### Selection by linear thermal expansion coefficient at 300 K among crystals of space group P-3m1

Target: a linear thermal expansion coefficient at 300 K of 12.24 ×10⁻⁶/K within 0.90 ×10⁻⁶/K, among 8 crystals of space group P-3m1. Each candidate is calculated in turn with PBEsol in VASP. The table lists the bulk modulus of each candidate, as obtained in earlier calculations.

```
candidate  bulk modulus (GPa)
Rb2PtC2                    40
Zr2TaC2N                  280
RbAu3Se2                   16
K2PtC2                     43
Cs2PtC2                    38
MgZn2O3                   178
Cs2RbI3                    13
CaMg2As2                   53
```

Earlier results for crystals of space group P-3m1 show that a higher bulk modulus mostly goes with a smaller linear thermal expansion coefficient at 300 K. This guides the choice among the candidates.

1. For Cs2RbI3, the first candidate, the linear thermal expansion coefficient at 300 K is 53.45 ×10⁻⁶/K.
2. Too high, hence a higher bulk modulus. Zr2TaC2N, at 280 GPa, gives 5.44 ×10⁻⁶/K.
3. Since the value is too low, the search moves to a lower bulk modulus: MgZn2O3 (178 GPa), giving 12.51 ×10⁻⁶/K.

The value falls inside the tolerance, so the search stops with this crystal.